**The band gap across crystals of three elements: a search for a set value**

This search looks for a crystal with a band gap of 1.229 eV, within 0.200 eV, among 14 crystals of three elements. Each candidate is calculated separately with HSEsol as implemented in the unnamed plane-wave code. Geometries were taken from a prior relaxation with PBEsol.

The following table lists the mean atomic mass, already known, for each candidate.

\begin{tabular}{lrr}
\hline
candidate & structure & mean atomic mass (u) \\
\hline
TaCu3Se4 & P-43m & 85.93 \\
MgZn3O4 & R3m & 35.56 \\
SrRuO3 & cubic perovskite & 47.34 \\
Ga3Sb2P & Imm2 & 80.61 \\
Hf2NbN3 & I4/mmm & 81.98 \\
ScGaO3 & R-3 & 32.54 \\
Nb2AsP & Pc & 72.93 \\
SrTiO3 & cubic perovskite & 36.70 \\
GaInO3 & R3 & 46.51 \\
TaNbO4 & Pmn2\_1 & 56.31 \\
Ca3TaO4 & Pm-3m & 45.65 \\
MgSnO3 & R32 & 38.20 \\
Si2GeO6 & C222 & 24.98 \\
VAlFe2 & Heusler & 47.40 \\
\hline
\end{tabular}

The selection relies on a trend seen in earlier results for crystals of three elements: a higher mean atomic mass mostly accompanies a smaller band gap.

The search begins with Si2GeO6, which gives 6.467 eV.

This is above the target, so a crystal with a higher mean atomic mass is taken next: Nb2AsP, with a mean atomic mass of 72.93 u. It gives 0.000 eV.

The result is too low. The next candidate therefore has a lower mean atomic mass: VAlFe2, at 47.40 u, which gives 1.094 eV.

The calculation for VAlFe2 yields 1.094 eV and thereby meets the target, after three runs.